Using VASP with rSCAN, we search for the thickness of a film with (001) faces at which the electron affinity of NaF (rock salt) equals 0.774 eV within 0.005 eV. Structural relaxation was done beforehand, with PBE. Calculations are possible at 4.7, 7, 9.4 and 11.7 Å, but not at any setting in between.

At 7 Å, the first calculation gives 0.807 eV. This is too high. With only one run it is not clear which way to go, so a second run is made at 11.7 Å. It gives 0.756 eV. Since the target falls between the values obtained at 7 Å and 11.7 Å, we try 9.4 Å, which lies between them, and obtain 0.773 eV. This result is close enough to the target, so no further runs are needed.